The target is a change in volume per atom of -3.0 %, with a tolerance of 0.2 %, and the candidates are 10 point defects in crystals that contain gallium. Their change in volume per atom is calculated individually with PBE+D3(BJ) in VASP 6.6.1.

For each candidate, the table below gives the distance to the site's neighbours obtained in previous calculations.

<table>
<tr><th>candidate</th><th>crystal structure</th><th>defect</th><th>mean distance to neighbours (Å)</th></tr>
<tr><td>GaIn3Se3S</td><td>P3m1</td><td>8.33% Sb, −1.5% biaxial strain in the (0001) plane</td><td>2.59</td></tr>
<tr><td>GaInTe2</td><td>P-6m2</td><td>P-doped, cell of 32 atoms</td><td>2.40</td></tr>
<tr><td>Ga3InSe2S2</td><td>P3m1</td><td>25% Sb</td><td>2.75</td></tr>
<tr><td>Ga3InSe3S</td><td>P3m1</td><td>8.33% Hg</td><td>2.63</td></tr>
<tr><td>GaIn3Te4</td><td>P3m1</td><td>8.33% Cd</td><td>2.80</td></tr>
<tr><td>GaInSeS</td><td>P-6m2</td><td>Mg-doped, cell of 32 atoms</td><td>2.58</td></tr>
<tr><td>GaInS2</td><td>P6_3mc</td><td>25% Pb</td><td>2.85</td></tr>
<tr><td>GaTe</td><td>P6_3/mmc</td><td>Ge-doped, cell of 32 atoms</td><td>2.69</td></tr>
<tr><td>Ga2SeS</td><td>P3m1</td><td>Br-doped, cell of 48 atoms</td><td>2.67</td></tr>
<tr><td>GaIn3S4</td><td>P3m1</td><td>Sn-doped, cell of 32 atoms</td><td>2.67</td></tr>
</table>

For point defects in crystals that contain gallium, previous calculations indicate that the change in volume per atom is mostly larger where the distance to the site's neighbours is larger. The candidates are selected on this basis. Starting with Ga3InSe3S with 8.33% Hg, one obtains 0.4 %. Too high a result calls for a smaller distance to the site's neighbours. The candidate P-doped GaInTe2, at 2.40 Å, gives -2.9 %. This crystal is therefore the one sought, and the search ends.